I want the in-plane stress of Al4GaP5 (I-4m2) to come to -1.1 GPa, within 0.1 GPa, and I search for the biaxial strain in the (001) plane that achieves this with GFN1-xTB calculations in tblite. I can only run the calculations at -1, -0.5, +0.5 and +1 %, so the answer must be picked from these settings.

I begin with +0.5 %, which yields 0.5 GPa.

With the value too high, I look at what we know: more stretching needs more tensile stress. This points me to -1 %, and that run gives -1.1 GPa. Close enough: the search finishes here, after two runs in total.